A search among crystals that contain sulfur for a chosen Debye temperature

In this section I look among 13 crystals that contain sulfur for one whose Debye temperature is 229.9 K, to within 5.0 K. Each candidate was calculated in turn with Stillinger-Weber, using LAMMPS.

I list here the mean atomic mass of the candidates, a quantity already available for all of them.

| candidate | mean atomic mass (u) |
|---|---|
| Hg3SeS2 (Cm) | 124 |
| Zn4TeSeS2 (Pm) | 67 |
| Zn3TeSeS (Imm2) | 72 |
| Zn6CdHgS8 (P3m1) | 60 |
| Zn4Cd6Te3SeS6 (P1) | 80 |
| Cd3HgSeS3 (P3m1) | 89 |
| Hg4Te2SeS (P-42m) | 146 |
| Cd12Te2SeS9 (P31m) | 82 |
| Cd3HgTe3S (Ima2) | 119 |
| Cd6Te3SeS2 (Cm) | 100 |
| Cd3HgTeSe2S (Cm) | 107 |
| Cd5Te2SeS2 (R3m) | 96 |
| Zn2CdHgS4 (R3m) | 72 |

My choice is guided by earlier results for crystals that contain sulfur, in which those with a higher mean atomic mass mostly show a lower Debye temperature.

For Cd3HgSeS3, the first candidate, I obtain 272.8 K. Too high. The next choice is therefore Cd3HgTeSe2S, with a higher mean atomic mass of 107 u. Its result is 223.6 K. The straight line through the previous two points meets the target at a mean atomic mass near 105 u. I chose Cd6Te3SeS2, at 100 u, as the nearest remaining candidate and found 231.1 K. I stop here, since this crystal meets the target of 229.9 K.